We looked for the strain along [11-20] under uniaxial stress at which Sc2Hf2InN5 (R-3m) has a uniaxial stress of 5.260 GPa, to within 0.600 GPa, using MACE-MPA-0 in MACE. Only the settings -2, -1, +1 and +2 % were available for the runs.

At −1 %, the first calculation gave −3.063 GPa. Because more stretching needs more tensile stress and the last result was too low, the next setting followed directly: +2 %. Its run gave 5.652 GPa. That result met the target of 5.260 GPa, and no further runs were made. Interpolating between the runs put the exact value of 5.260 GPa at about +1.87 %.